# The mean nearest-neighbour distance of NbP (I4_1md) and the strain along [001] under uniaxial stress that delivers it

At what strain along [001] under uniaxial stress does the mean nearest-neighbour distance of NbP (I4_1md) reach 2.525 Å, to within 0.001 Å? Calculations with PBEsol in VASP answer the question. The calculations can only be run at a fixed set of settings, however: -2, -1, 0, +1 and +2 %.

Starting at 0 %, we obtain 2.517 Å. At this point the value is too low. It is well established that stretching a crystal usually moves its atoms apart, so +1 % is the sensible next step. It gives 2.522 Å. The linear estimate from the two latest runs is about +1.6 %. Running at +2 %, the nearest possible setting, gives 2.525 Å. That lies within the tolerance, and no further runs are needed.

For reference, all the runs are gathered in the table that follows, in the order they were made.

```
strain (%)  mean nearest-neighbour distance (Å)
0                                         2.517
1                                         2.522
2                                         2.525
```